At which pressure does the volume per atom of MgSn5O6 (P4mm) reach 15.415 Å³, within 0.100 Å³? Calculations with rev-vdW-DF2 in VASP 6.6.1 answer this. Runs are available only at 0, 1.5, 3, 4.5 and 6 GPa.

A first calculation at 0 GPa yields 17.926 Å³. So far the result is too high, and pressure lowers the volume per atom. The search therefore moves to 3 GPa, with 16.303 Å³.

From a straight line through the last two runs, the estimate is 4.6 GPa. The run at 4.5 GPa, nearest to it, gives 15.829 Å³. A straight line through the last two runs reaches the target near 5.8 GPa. The nearest available setting, 6 GPa, gives 15.445 Å³. This lies close enough to the target of 15.415 Å³, and the search is complete after four runs.